For CuSnO2 (Imma), the biaxial strain in the (100) plane that gives a volume per atom of 17.25 Å³ within 0.04 Å³ is determined with PBEsol, using VASP. Runs are restricted to -1, 0, +1 and +2 %.

A value of 16.69 Å³ results from the initial run at 0 %. Because stretching a crystal usually gives it more volume, and the value so far is too low, the search was moved to +1 %. A value of 16.98 Å³ was found.

A straight-line estimate through the last two points gives about +1.9 %. The nearest available setting is +2 %, and it yields 17.26 Å³. This lies within the tolerance of the target, and the search is stopped here.

The table below lists every run described above, in the order performed.

\begin{tabular}{lr}
\hline
strain (\%) & volume per atom (Å³) \\
\hline
0 & 16.69 \\
1 & 16.98 \\
2 & 17.26 \\
\hline
\end{tabular}